For CdS (zinc blende), we searched for the share of Cd replaced by Mg yielding a Debye temperature of 243.5 K within 8.0 K, with each run calculated at the HSE06 level in the unnamed plane-wave code. Runs can be carried out only at 0, 25, 50, 75 and 100 %, with no intermediate settings.

The first run, at 75 %, gives 316.9 K. This is too high, and since a single run does not show which direction to take, a second run was made at 50 %, giving 277.1 K. From a straight line through the last two points, the target should lie at roughly 29 %. The run at 25 %, the nearest setting available, yields 248.7 K. The value is within the tolerance, which ends the search.

For completeness, every run discussed in this section is collected in the following table in chronological order.

```
share replaced (%),elastic Debye temperature (K)
75,316.9
50,277.1
25,248.7
```